This entry searches 9 crystals of three elements for a minimum direct gap of 2.104 eV. A deviation of 0.060 eV is accepted. Each candidate is calculated in turn with r2SCAN+D4 in VASP. The mean atomic mass of each candidate is already known. The table lists it.

| candidate | structure | mean atomic mass (u) |
|---|---|---|
| GaB7N8 | Imm2 | 16.09 |
| Cd2SeS | P3m1 | 83.96 |
| MgSiSb2 | Pna2_1 | 73.98 |
| CdHgS2 | P-4m2 | 94.28 |
| MgZn3O4 | Pmc2_1 | 35.56 |
| MgSiN2 | I-42d | 20.10 |
| ZnHgS2 | P-4m2 | 82.52 |
| GaIn3N4 | Pm | 58.78 |
| NaMgAs | P4/nmm | 40.74 |

This search draws on earlier results for crystals of three elements. In those, the minimum direct gap was mostly smaller when the mean atomic mass was higher. The next candidate is chosen accordingly.

The first candidate is NaMgAs. Its minimum direct gap comes out as 1.740 eV. The value is too low. The search moves to a lower mean atomic mass. For MgZn3O4, with 35.56 u, the result is 1.792 eV. The result falls short. Next comes MgSiN2, with a lower mean atomic mass of 20.10 u. The calculation gives 4.274 eV. The search ends without a match. The results so far and the rule that guided the search place the wanted mean atomic mass between 20.10 u and 35.56 u. No untried candidate has a mean atomic mass in that range. The closest result was that of MgZn3O4, at 1.792 eV.